This section describes a search for the thickness of a film with (110) faces that brings the electron affinity of HgSe (zinc blende) to 4.7 eV, within 0.1 eV. All runs use r2SCAN in VASP. Runs can be carried out at 4.3, 8.7, 13 and 17.4 Å only.

A first calculation is carried out at 4.3 Å. It gives 4.2 eV. With the first run placed at the limit of the range and its value below the target, the choice of direction is fixed. The workflow proceeds to 13 Å, for which the result is 5.0 eV.

As the values at 4.3 Å and 13 Å lie on either side of the target, 8.7 Å is taken as the next setting, with the result 4.7 eV. This value agrees with the target of 4.7 eV within the tolerance, so no further run is required.